### Target mean nearest-neighbour distance of Pt5Te3Se6S (P3m1): determination of the required biaxial strain in the (0001) plane

At which biaxial strain in the (0001) plane does the mean nearest-neighbour distance of Pt5Te3Se6S (P3m1) come to 2.5599 Å, within 0.0009 Å? This is answered by r2SCAN+D3(BJ) calculations carried out in GPAW 26.7.0. Only -1, -0.5, 0, +0.5 and +1 % are supported as settings for new runs.

At +1 %, a value of 2.5642 Å is obtained. It is known that stretching a crystal usually moves its atoms apart. With the current value too high, 0 % was therefore chosen next, and 2.5549 Å was obtained. From a straight line through the last two results, the target is expected at about +0.54 %. The run at +0.5 %, the nearest possible, gives 2.5598 Å. This result lies within the tolerance of the target value, so no further runs were made.